Using UPET and PET-OMat-S, we look for the biaxial strain in the (10-10) plane at which the calculated mean nearest-neighbour distance of TiO2 (P6_222) equals 1.8196 Å, allowing a deviation of 0.0006 Å. The calculations in this exercise can only be run at the following settings: -2, -1, 0, +1 and +2 %.

The first calculation, at 0 %, yields 1.8233 Å.

Since the value is too high and stretching a crystal usually moves its atoms apart, there is no need to test settings on the other side. The next run, at -1 %, produces 1.8194 Å. That is close enough to the target of 1.8196 Å, and the search stops after two runs.